The question is at which strain along [001] under uniaxial stress the transverse strain of Y2ScInN4 (C2/m) comes to −0.527 %, within 0.060 %. It was answered by calculations with PET-MAD-S 1.6+D3(BJ) using UPET. Runs are restricted to the settings -2.4, -1.2, +1.2 and +2.4 %.

Initially, a value of 0.614 % was obtained at −2.4 %. The result up to this point was too high. This, together with the fact that a crystal that is stretched in one direction usually shrinks across it, led to +1.2 % being calculated next, and −0.277 % was obtained. According to a straight line through the two latest results, the target lies at about +2.2 %. At +2.4 %, the nearest possible setting, −0.543 % was obtained. This result is within the tolerance, so the search was concluded.